Which of 11 crystals of space group R-3m has a density of 10.75 g/cm³, within 0.20 g/cm³? Candidates are calculated one by one, using PBEsol in Quantum ESPRESSO.

The candidates and their known mean atomic masses are listed below.

| candidate | mean atomic mass (u) |
|---|---|
| CoPd | 83 |
| Ba3Nb2O8 | 56 |
| Zr3TiN4 | 47 |
| MgO2 | 19 |
| Al4Cd | 44 |
| GeC | 42 |
| Nb4MoN5 | 54 |
| Co3Ru | 69 |
| Li4Fe3CoO8 | 24 |
| GaCuS2 | 49 |
| KTlO2 | 69 |

Among crystals of space group R-3m, a higher mean atomic mass has generally gone with a higher density in earlier results, and the search is steered accordingly.

First candidate: Li4Fe3CoO8, giving a density of 4.59 g/cm³.

Next comes Co3Ru, chosen for its higher mean atomic mass of 69 u because the last result was too low, and it yields 10.23 g/cm³.

The value falls short of the target. We therefore moved to CoPd, whose mean atomic mass is higher at 83 u, and obtained 10.71 g/cm³.

This is the crystal sought, and the search ends after three runs.